Calculations with MACE-MPA-0 in MACE are used to determine the biaxial strain in the (010) plane at which MgSiN2 (Pna2_1) has a volume per atom of 11.14 Å³, to within 0.02 Å³. No settings other than -1, 0, +1 and +2 % were considered in the runs.

A first calculation at 0 % gives a value of 10.86 Å³.

The current value is too low, and the physics offers a clear guide here: stretching a crystal usually gives it more volume. Following this, the search turns to +2 %, where the value is 11.14 Å³.

The value falls within the tolerance, and the search stops here, having used two runs.